At which share of Sc replaced by Al does the shear modulus of ScN (rock salt) come to 174.07 GPa, within a tolerance of 3.00 GPa? To answer this, a series of PET-OMAD-S calculations was run in UPET 0.3.1. Calculations are available only at 0, 25, 50, 75 and 100 %, so the answer can be given only in terms of these settings.

The first setting tried is 0 %, which gives 163.98 GPa.

The opening run used a setting at the limit of the range, and its value turned out to be too low. This left only one side of the range open, so the search moved on to 25 %, where the value was 167.24 GPa.

Drawing a straight line through the two most recent runs places the target at roughly 77 %, so the next run is made at the nearest available setting, 75 %, and gives 196.51 GPa.

Because the results at 25 % and 75 % lie on either side of the target, 50 %, a setting between the two, is chosen next, and it gives 173.57 GPa.

With this value inside the tolerance, the search is complete, having taken four runs in total.

Between the runs already made, the value of exactly 174.07 GPa would be reached at roughly 50.5 %, according to an interpolation.